Setting the band gap of MgZn2Te3 (Imm2) through control of biaxial strain in the (001) plane

At which biaxial strain in the (001) plane the band gap of MgZn2Te3 (Imm2) reaches 2.12 eV, within 0.01 eV, is determined below by a series of r2SCAN calculations in the unnamed code. The available runs are restricted to the settings 0, +1, +2 and +3 %.

The initial run is made at +2 % and gives 1.95 eV. This is below the target, and a single run does not show in which direction to move. A second run is therefore made at +1 %. It gives 2.04 eV. Drawing a straight line through the two most recent results gives about +0.1 % for the target. The run at 0 %, the nearest available setting, gives 2.12 eV. This lies within the tolerance, and the search is complete after three runs.